We sought the share of Te replaced by Se at which the volume per atom of PbTe (rock salt) reaches 29.70 Å³, within 0.20 Å³, using PBEsol calculations in the unnamed code. Only the settings 0, 25, 50, 75 and 100 % are accessible in the present set of runs.

A first calculation at 50 % results in 30.98 Å³. Being too high, the result alone does not indicate the way to go, so we tried 25 % next and obtained 32.21 Å³. A straight line through the last two runs reaches the target at about 76 %. The nearest available setting, 75 %, gives 29.77 Å³. No further settings were tried, as this value falls within the tolerance. The search thus required three runs.

For completeness, the table below gives every run described above in chronological order.

| share replaced (%) | volume per atom (Å³) |
|---|---|
| 50 | 30.98 |
| 25 | 32.21 |
| 75 | 29.77 |